This entry searches 12 crystals with the spinel structure for one whose formation energy is −1.5347 eV/atom to within 0.0600 eV/atom. Candidates are calculated one after another with SevenNet-0, using SevenNet 0.13.0. The following table gives, for each candidate, the volume per atom obtained in earlier calculations.

```
candidate  volume per atom (Å³)
MgIn2S4                    23.0
LiMn2Te4                   27.6
ZnAl2O4                     9.8
CuIr2S4                    17.5
ZnGa2O4                    10.8
Y2CdS4                     25.9
Cr2NiS4                    16.2
ZnIn2S4                    22.2
ZnIn2O4                    13.3
MgRh2O4                    11.6
Ti2CuS4                    18.0
Cr2CdS4                    19.7
```

For crystals with the spinel structure, earlier calculations indicate that where the volume per atom is larger, the formation energy is mostly higher as well. This trend steers the search. The search opens with Cr2NiS4, for which the result is −0.6637 eV/atom. To bring the result down, a crystal with a smaller volume per atom is needed, and ZnAl2O4, with a volume per atom of 9.8 Å³, gives −2.6581 eV/atom. The last two results, taken on a straight line, point to a volume per atom of about 13.4 Å³, so ZnIn2O4 is chosen, whose volume per atom of 13.3 Å³ is closest among those left. It gives −1.5489 eV/atom. The result lies within the allowed deviation from the target, and this crystal ends the search.